### Searching crystals that contain titanium for a set maximum zone-centre phonon frequency without LO shift

Of 15 crystals that contain titanium, we looked for one with a maximum zone-centre phonon frequency without LO shift of 559.9 cm⁻¹ to within 10.0 cm⁻¹, calculating the maximum zone-centre phonon frequency without LO shift with PET-MAD-S 1.6 in UPET for one candidate at a time. The table below lists the bulk modulus of each candidate from earlier calculations.

| candidate | structure | bulk modulus (GPa) |
|---|---|---|
| ZrTi2Nb2N5 | R3m | 240 |
| TiNbSi4 | Amm2 | 140 |
| Ti7NbS8 | P-6m2 | 124 |
| HfTiSe4 | Imma | 44 |
| TiAl4Cu | I4/mmm | 75 |
| Ti2SiC | R-3m | 145 |
| TiTaW6 | Pmmm | 206 |
| BaTiAg2Se4 | I222 | 36 |
| TiWSi2 | Pmm2 | 178 |
| TiRu2WO8 | P2/m | 222 |
| MgTi11Si8 | P4/m | 125 |
| Ti3PtSi4 | P2_1/m | 145 |
| Ti3SiB2 | P6_3/mmc | 149 |
| Ti4TaC2N3 | R3m | 254 |
| TiTaAl3Ag | Amm2 | 118 |

We relied on a trend seen earlier for crystals that contain titanium, where those with a higher bulk modulus mostly also had a higher maximum zone-centre phonon frequency without LO shift.

The first candidate was TiTaW6, with a maximum zone-centre phonon frequency without LO shift of 261.8 cm⁻¹. To bring the value up, we picked Ti4TaC2N3, with a higher bulk modulus of 254 GPa, and obtained 645.3 cm⁻¹. Following a straight line through the last two points to a bulk modulus of about 243 GPa, we chose ZrTi2Nb2N5 (240 GPa). The result was 556.9 cm⁻¹. This was the crystal the search had been looking for, found after three runs.